The goal is to find, among 8 sheets that contain tin, a crystal with an energy above the bulk of 0.17 J/m². A deviation of 0.01 J/m² is accepted. The energy above the bulk of each candidate is computed separately with r2SCAN+D3(BJ) in the unnamed code. For each candidate, the mean nearest-neighbour distance is already available from earlier calculations. These values are collected in the following table.

```
candidate          form  mean nearest-neighbour distance (Å)
CdSn5O6    single layer                                2.157
GeSnS4         3 layers                                2.260
Sn2AsPCl2      3 layers                                2.406
ZrSnS4         3 layers                                2.554
ZrHfSn2S8      2 layers                                2.540
ZnSn2O3        2 layers                                2.058
MgSn2O3    single layer                                2.093
Ga2SnI6    single layer                                2.630
```

The choice of candidates follows a trend seen in earlier results for sheets that contain tin. In these, a larger mean nearest-neighbour distance usually comes with a lower energy above the bulk. Candidate one is MgSn2O3. Its calculated energy above the bulk is 0.31 J/m². This is too high. A crystal with a larger mean nearest-neighbour distance is next: Sn2AsPCl2, with 2.406 Å. It gives 0.35 J/m². Contrary to expectation, Sn2AsPCl2 moved the result away from the target. The mean nearest-neighbour distance is only a rough guide. Since the value is too high, we choose Ga2SnI6, with a larger mean nearest-neighbour distance of 2.630 Å, and obtain 0.17 J/m². This matches the target of 0.17 J/m² within the tolerance. It is the crystal that was sought.